Determination of the pressure required for a target density in K2Te (antifluorite)

The pressure at which the density of K2Te (antifluorite) reaches 2.84 g/cm³, within 0.03 g/cm³, was determined from PBEsol calculations performed with GPAW 26.7.0. The available settings are restricted to 0, 1.5, 3 and 4.5 GPa.

The search was started at 0 GPa, where 2.60 g/cm³ was found. The value obtained so far was too low. Since pressure raises the density, the search moved to 1.5 GPa, which gave 2.83 g/cm³. This result agrees with the target within the tolerance, so that no further runs were required.